Using SIESTA and WC, we look for the pressure at which the calculated density of K5AuI2O2 (Pbam) equals 4.30 g/cm³, allowing a deviation of 0.03 g/cm³. Keep in mind that runs are available only at 0, 1, 2 and 4 GPa, so the answer has to be one of these values.

The first calculation, at 2 GPa, yields 4.42 g/cm³. Since the value is too high and pressure raises the density, there is no need to test settings on the other side. The next run, at 0 GPa, produces 4.13 g/cm³. Fitting a straight line through the last two runs, we expect the target at about 1.2 GPa, so the next run is at 1 GPa, the nearest possible setting. It gives 4.28 g/cm³. The result is within the accepted tolerance, so we can stop.